Out of 10 crystals of space group C2, the search looks for one with an effective hole mass of 1.79 mₑ ± 0.06 mₑ. Each candidate is calculated in turn with PBEsol in GPAW.

Each candidate's band gap has already been calculated. The values are given in the table below.

| candidate | band gap (eV) |
|---|---|
| Li2Ga2TeS3 | 2.428 |
| SiGeSn2Se4S4 | 1.563 |
| ZnAlInTe2S2 | 0.922 |
| Si2CO6 | 6.187 |
| ZnHgSnSe2S2 | 0.842 |
| LaYTaNbO8 | 3.680 |
| YScAl2N4 | 0.887 |
| AlIn4As3P2 | 0.435 |
| AlCuAs2P2 | 0.844 |
| MgHgSnSe2S2 | 1.228 |

The search draws on a tendency seen in earlier results for crystals of space group C2, where those with a larger band gap mostly also have a larger effective hole mass.

1. The first candidate is ZnAlInTe2S2, with an effective hole mass of 0.29 mₑ.
2. Since the result is below target, Li2Ga2TeS3 is chosen for its larger band gap of 2.428 eV. It gives 0.54 mₑ.
3. This result is too low. A crystal with a larger band gap is therefore next. This is Si2CO6, with a band gap of 6.187 eV. It gives 2.70 mₑ.
4. As the result exceeds the target, the next candidate should have a smaller band gap. LaYTaNbO8, with 3.680 eV, yields 1.81 mₑ.

As the result falls within the tolerance, this crystal is the one the search was for.